The task is to find the biaxial strain in the (11-20) plane at which K3I2Cl (P-3m1) has a band gap of 4.505 eV, to within 0.006 eV. The calculations use r2SCAN in the unnamed code. Keep in mind that runs exist only for -2.4, -1.2, 0, +1.2 and +2.4 %, so the answer must be one of these settings.

At 0 %, the starting point, the result is 4.456 eV. Since the result is too low and a single run gives no direction, the next calculation is at -2.4 %. The result is 4.515 eV.

The target lies between the results at -2.4 % and 0 %, so the next run is at -1.2 %, between the two. It gives 4.487 eV. No available setting meets the target. Of the neighbouring settings -2.4 % and -1.2 %, whose results bracket 4.505 eV, neither is close enough, and -2.4 % comes nearest with 4.515 eV. Linear interpolation between them puts the target at about -2.0 %.